## AlAs (zinc blende): finding the biaxial strain in the (001) plane that gives the wanted electronic permittivity

This entry records a search over biaxial strain in the (001) plane for AlAs (zinc blende). The target is an electronic permittivity of 9.470, within 0.006, and each run is a PBE calculation in VASP 6.6.1. The available runs cover -3, -2, -1 and 0 % and nothing in between.

Starting at 0 %, I obtain 9.533.

My first run used a setting at one end of the available range, and the value came out too high. That left only the settings on one side. I ran -1 % next, and it gave 9.471.

This lies close enough to the target of 9.470, and I stopped after two runs.